Finding the share of Si replaced by Ge that gives Si2N2O (Cmc2_1) a target bulk modulus

I searched for the share of Si replaced by Ge that gives Si2N2O (Cmc2_1) a bulk modulus of 71.2 GPa, accepting a deviation of 3.0 GPa. All runs used SevenNet-0 with SevenNet. Runs are possible at 0, 25, 50, 75 and 100 % and at no other settings.

At 25 %, the calculation gives 116.9 GPa. That is too high, and a single run does not show which way to go, so the next run was at 0 %. It gave 138.4 GPa. Drawing a straight line through the two most recent points puts the target near 78 %, so the next run is at 75 %, the closest setting available, and it yields 83.8 GPa. A straight line through the last two runs reaches the target at about 92 %. The nearest available setting is 100 %, which gave 71.3 GPa. The result is within the tolerance, which ends the search after four runs.

For completeness, the runs are listed here in the order in which they were done.

```
share replaced (%)  bulk modulus (GPa)
25                               116.9
0                                138.4
75                                83.8
100                               71.3
```